# Sn (I4_1/amd): finding the share of Sn replaced by Pb that gives the wanted volume per atom

For Sn (I4_1/amd), which share of Sn replaced by Pb gives a volume per atom of 29.611 Å³? A result within 0.200 Å³ counts. We find out with HSE06 in the unnamed code. Only a fixed set of settings can be run: 0, 25, 50, 75 and 100 %.

The first try is at 0 %, and it gives 27.315 Å³.
Since the first setting was at the end of the list and gave a value that is too low, the remaining settings all lie on one side. We take 50 %. The result is 29.650 Å³.
At 50 %, the value is 29.650 Å³. That meets the target of 29.611 Å³. It took two runs.